I ran PBE in VASP to find the share of Au replaced by Co at which Au (fcc) reaches a density of 16.136 g/cm³. The tolerance was 0.500 g/cm³. The settings available to me are 0, 25, 50, 75 and 100 %, and nothing in between.

I started at 50 %. That gives 14.566 g/cm³. That lies below the target. A second run at 0 % was needed to find the direction. It gives 18.232 g/cm³.

From the last two runs, a linear estimate gives about 29 %. The closest available choice is 25 %. The result there is 16.212 g/cm³. That result meets the target within the tolerance. No further runs are needed.